PET-OMAD-S calculations with UPET locate the biaxial strain in the (001) plane giving Si3Ge3N8 (Cc) a volume per atom of 11.210 Å³ (tolerance 0.030 Å³). The accessible settings are restricted to -1.2, 0, +1.2 and +2.4 %.

The run at 0 % returns 11.413 Å³. With the value too high, the next step follows from physics: stretching a crystal usually gives it more volume. Hence −1.2 %, giving 11.226 Å³. This is within tolerance of the target, and no further runs are needed.